## Which biaxial strain in the (001) plane gives Cu2AgAu (Pmm2) the wanted volume per atom

Target: a volume per atom of 15.153 Å³, within 0.010 Å³, for Cu2AgAu (Pmm2). Setting varied: biaxial strain in the (001) plane. Method: PBE in CP2K. No setting other than -1, -0.5, 0, +0.5 and +1 % can be run.

Run one, at 0 %: 15.230 Å³. It is known that stretching a crystal usually gives it more volume. The value so far is too high, so the search continues with -1 %, which yields 15.087 Å³.

By a linear estimate the target lies at about -0.54 %. The run at -0.5 %, the nearest setting, gives 15.157 Å³. This matches the target within the tolerance. The search ends here, after three runs.